For NbW3S8 (P-6m2), the volume per atom depends on the strain along [0001] under uniaxial stress. The aim is a volume per atom of 16.63 Å³, within 0.03 Å³. We calculate it with GFN1-xTB in tblite 0.8.0. Calculations are available only at the following settings: -2, -1, 0, +1 and +2 %.

We begin at -1 %. The result is 16.79 Å³. So far the result is too high. It is known that stretching a crystal usually gives it more volume. The search therefore moves to -2 %. The value there is 16.65 Å³. This is within the tolerance. No further run is needed.